The aim is the biaxial strain in the (110) plane at which the mean nearest-neighbour distance of AlNi (CsCl type) comes to 2.447 Å, within 0.005 Å. The runs use PBE in SIESTA. Only the settings -3, -2, -1 and 0 % can be computed.

The first run, at -3 %, gives 2.433 Å.

So far the result is too low. Because stretching a crystal usually moves its atoms apart, the search moves to -2 %. The result there is 2.458 Å.

The settings -3 % and -2 % are neighbours, and the target of 2.447 Å falls between their results. Neither is within tolerance. The best available is -2 %, with 2.458 Å. Interpolation between the two suggests about -2.4 %.